## Screening of crystals that contain cadmium for a set bulk modulus

Which of 10 crystals that contain cadmium has a bulk modulus of 39 GPa, within 2 GPa? The bulk modulus is calculated with PBEsol in VASP, one candidate at a time.

Values of the formation energy from earlier calculations are collected below for all candidates.

```
candidate      structure  formation energy (eV/atom)
CdSnPbSe3           P3m1                     −0.4773
Cd3HgS4               Cm                     −0.5069
BaCd3O4            Pm-3m                     −1.3124
Cd6SeS5            P-3m1                     −0.5208
CaMg2ZnCd2Se6         Cm                     −0.9636
MgCd2Te2Se            Cm                     −0.5952
Mg10CdPb           P-62m                     −0.0413
MgCd              P4/mmm                     −0.1139
GaInCdTe4           P222                     −0.3076
BeCd2Te2Se         I-4m2                     −0.3888
```

Earlier results for crystals that contain cadmium show that those with a higher formation energy mostly have a lower bulk modulus, and this guides the choice.

1. The search begins with Cd6SeS5, which gives 82 GPa.
2. Since the result is too high, Mg10CdPb is chosen for its higher formation energy (−0.0413 eV/atom). It gives 40 GPa.

This matches the target of 39 GPa within the tolerance, and after two runs the crystal sought has been found.